Solving for biaxial strain in the (0001) plane at a prescribed mean nearest-neighbour distance of Si3N4 (P6_3/m)

Task: find the biaxial strain in the (0001) plane at which Si3N4 (P6_3/m) has a mean nearest-neighbour distance of 1.724 Å (tolerance 0.002 Å). Method: PBEsol, in VASP 6.6.1. Given: calculations can be carried out at -2.4, -1.2, 0, +1.2 and +2.4 % and at no intermediate or further setting.

Run 1 (0 %): 1.737 Å. It is known that stretching a crystal usually moves its atoms apart. With the value too high, the search moves to −1.2 %, which gives 1.723 Å. This is close enough to the target, and the search ends here after two runs. Exact value 1.724 Å: at about −1.11 %, by interpolation between runs.